To find where the density of ScNiSb (half-Heusler) comes to 6.494 g/cm³, within 0.010 g/cm³, we vary the biaxial strain in the (001) plane and calculate each setting with vdW-DF-cx in SIESTA. Only the settings 0, +0.75, +1.5 and +2.25 % are available for calculation.

The first run, at 0 %, gives 6.705 g/cm³. So far the result is too high, and physics points the way: stretching a crystal usually lowers its density. The search therefore tries +1.5 % and obtains 6.564 g/cm³. A linear estimate places the target around +2.24 %. We take the nearest setting, +2.25 %, and obtain 6.494 g/cm³. That meets the target of 6.494 g/cm³ within the tolerance, so no further runs are needed.